Finding a crystal with a required ionisation energy among films that contain arsenic

This section shows how to search a set of 13 films that contain arsenic for an ionisation energy of 4.960 eV, within 0.040 eV. The ionisation energy of each candidate is calculated in turn with PBEsol in VASP. All structures had been relaxed beforehand, using PBE. For each candidate, the band gap is known from earlier calculations and is shown below.

```
candidate          crystal structure                    film  band gap (eV)
Al3AsP2(100)                   I-4m2                   7.9 Å            1.2
In5AsP4(11-20)                   R3m                   8.5 Å            1.1
Na3AsS4(001)                 P-42_1c                  18.0 Å            1.6
Ga2AsP(11-20)                   P3m1                   4.0 Å            1.8
Al4SbAsP2(010)                    Cm                  10.1 Å            0.6
Al2AsP(11-20)                   P3m1                   5.9 Å            1.1
In2SbAs(110)                       –  9 Å, As at the surface            0.6
Na2LiGaAs2(110)                 Cmce                  13.9 Å            0.7
AlGa2SbAs2(11-20)               P3m1                   8.4 Å            0.9
GaInAs2(11-20)                   R3m                   8.4 Å            0.9
B2SbAs(11-20)                   P3m1                   7.1 Å            0.7
GaIn2As2P(11-20)                P3m1                   6.3 Å            0.5
AlIn4As5(010)                     Cm                   8.6 Å            0.9
```

To choose among the candidates, we can draw on earlier results for films that contain arsenic. In these, crystals with a larger band gap mostly have a higher ionisation energy. A first calculation is made for Na2LiGaAs2(110). The result is 4.156 eV. Since the value is too low, the next candidate should have a larger band gap. We take Al3AsP2(100) (1.2 eV) and find 5.573 eV. The result exceeds the target. Following the rule of thumb, we move to a smaller band gap and calculate AlGa2SbAs2(11-20), whose band gap is 0.9 eV. The result is 4.944 eV. This crystal therefore meets the target of 4.960 eV, and the search is complete. It took three runs.